This entry records a search for the biaxial strain in the (10-10) plane that brings the volume per atom of Zr2Nb4C3N3 (P3m1) to 11.121 Å³, with a tolerance of 0.040 Å³. Each run uses PBE in GPAW 26.7.0. Runs can be carried out at -2.4, -1.2, 0, +1.2 and +2.4 %, and nowhere in between.

A first run at 0 % yields 11.397 Å³. At this stage the result is too high. It is known that stretching a crystal usually gives it more volume, so the search moved to −1.2 %, which gave 11.204 Å³. Continuing in the same direction, the next run at −2.4 % gives 11.016 Å³. The search stops here with no setting inside the tolerance. Between the neighbouring settings −2.4 % and −1.2 % the result passes 11.121 Å³, and a straight line through the two results reaches it at roughly −1.7 %. The closest actual result is that of −1.2 %, 11.204 Å³.